Search for the strain along [001] under uniaxial stress that gives Tl2BiSb (P4/mmm) the wanted transverse strain

Here the question is at what strain along [001] under uniaxial stress the transverse strain of Tl2BiSb (P4/mmm) comes to -0.70 % within 0.07 %, and it is answered by PBEsol calculations run in Quantum ESPRESSO. Only the settings -2, -1, +1 and +2 % were accessible in the calculations.

A value of 0.64 % is obtained in the first run, at -2 %.

So far the result is too high, and a crystal that is stretched in one direction usually shrinks across it. The search therefore moves to -1 %, where the value is 0.32 %.

A straight line through the last two runs reaches the target at about +2.2 %. The nearest available setting is +2 %, which gives -0.66 %.

That is close enough to -0.70 %, and the search concludes after three runs.